On the choice of biaxial strain in the (0001) plane that gives TaFeP2I2 (P-6m2) a desired maximum atomic spin moment

We ask what biaxial strain in the (0001) plane brings the maximum atomic spin moment of TaFeP2I2 (P-6m2) to 1.280 μB, allowing a deviation of 0.007 μB. The answer is sought through calculations with PBE+D3(BJ) in VASP 6.6.1. Only the settings -1.6, -0.8, 0, +0.8 and +1.6 % are open to calculation, which means that the value in question has to be located within this fixed set.

Starting at +0.8 %, one obtains 1.356 μB.

This is too high, and since a single run does not show which way to go, a second run is made at +1.6 %. It gives 1.495 μB.

A linear estimate from the last two results places the target at about +0.36 %, so the next run is made at 0 %, the closest setting available, and gives 1.294 μB.

The direction was right but the step too small, so the next run is made further on, at -1.6 %, and gives 1.167 μB.

Since the target falls between the values found at -1.6 % and 0 %, we try -0.8 %, which lies between them, and obtain 1.259 μB.

The search therefore stops here. The target value 1.280 μB lies between the results for the adjacent settings -0.8 % and 0 %, but both miss it by more than the tolerance allows. The better of the two is 0 %, with 1.294 μB, while a straight line through both results meets the target at approximately -0.32 %.